Screening crystals that contain zinc by elastic constant C11

Using PBEsol in VASP 6.6.1, we calculate the elastic constant C11 of 15 crystals that contain zinc one at a time until one lies within 3 GPa of 71 GPa. The table below lists the formation energy of each candidate from earlier calculations.

```
candidate	structure	formation energy (eV/atom)
CaZn2As2	P-3m1	-0.65
Zn3CdO4	P-43m	-1.34
Li2ZnGe	F-43m	-0.34
Sc3ZnC	Pm-3m	-0.43
ZnAlIn	P4mm	0.14
MgZn3CdS5	R3m	-0.87
CaZn2O3	I-4m2	-1.91
MgZnPI	P3m1	-0.45
ZnCd2Te2S	I-4m2	-0.44
Y2ZnS4	spinel	-1.70
ZnAlSbSe	R3m	-0.36
Zn2TeSe	P3m1	-0.50
Mg5ZnSe6	P4/mmm	-1.11
ZnCu2GeS4	I-42m	-0.49
ZnCd2Se3	I-4m2	-0.58
```

Earlier results for crystals that contain zinc suggest a rule. Those with a higher formation energy mostly show a lower elastic constant C11, and this steers the choice. The search begins with ZnCu2GeS4, which gives 115 GPa. This is too high, so the next candidate has a higher formation energy: ZnAlIn, with 0.14 eV/atom. It gives 72 GPa. This crystal meets the target of 71 GPa, and the search stops here.